Locating a desired minimum direct gap among crystals of three elements

To find which of 11 crystals of three elements has a minimum direct gap of 1.1 eV within 0.1 eV, I calculated the candidates one by one using SIESTA at the RPBE level. The mean nearest-neighbour distance of each candidate is known from earlier calculations and is listed in the following table.

\begin{tabular}{lrr}
\hline
candidate & structure & mean nearest-neighbour distance (Å) \\
\hline
PbAs2O6 & P-31m & 1.99 \\
Na3Li3As2 & P3m1 & 2.82 \\
B2SbP & P3m1 & 2.07 \\
Al8As5P3 & R3m & 2.45 \\
Na3Li3Sb2 & P3m1 & 3.00 \\
Si3GeO8 & Cmmm & 1.80 \\
ZrSi2O6 & C222 & 1.68 \\
Hf2Ti3O10 & R-3m & 2.10 \\
Na3Li3P2 & P3m1 & 2.73 \\
Cd2TeS & R3m & 2.68 \\
HfSi3C4 & R3m & 1.94 \\
\hline
\end{tabular}

Among crystals of three elements, a larger mean nearest-neighbour distance has mostly gone with a smaller minimum direct gap in earlier results. This guided the choice of candidates. I began with HfSi3C4, which gave 1.4 eV. As the result was above the target, the next candidate needed a larger mean nearest-neighbour distance. B2SbP, with 2.07 Å, gave 1.1 eV. This crystal is the one that was sought, and the search ended after two runs.